The target was a lattice parameter b of 8.0957 Å for H11C16N3 (P-1), within 0.0300 Å, reached by varying the pressure. The calculations used HSE06+D3 in VASP 6.6.1. Runs were possible only at 0, 1, 2, 3 and 4 GPa.

The search started at 1 GPa, which gave 8.4559 Å. The last value came out too high. As pressure usually shortens the lattice parameters, the appropriate side was clear, and 2 GPa produced 8.3094 Å.

A linear estimate from the last two runs put the target near 3.5 GPa. The run at 3 GPa, the closest setting available, gave 8.2058 Å. From a straight line through the last two points, the target lay at about 4.1 GPa. A run at the nearest available setting, 4 GPa, returned 8.1080 Å. The tolerance was met at this point, and the search for 8.0957 Å was complete.